The question addressed here is at which share of Si replaced by Ge the band gap of Si3N4 (I-43d) equals 3.388 eV to within 0.100 eV. Calculations with HSE06@PBE in GPAW are used to answer it. Geometries were taken from a prior relaxation with PBEsol. The available runs are restricted to the settings 0, 16.7, 50, 83.3 and 100 %.

The search starts at 50 %, where the result is 4.487 eV.

The result lies above the target. To establish the direction, a second calculation is carried out at 83.3 %, which yields 3.737 eV.

A straight line through the last two runs reaches the target at about 99 %. The nearest available setting is 100 %, which gives 3.345 eV.

The value is within the tolerance of the target, so the search stops here, after three runs in total.

Listed in chronological order, the runs were as follows.

```
share replaced (%)  band gap (eV)
50                          4.487
83.3                        3.737
100                         3.345
```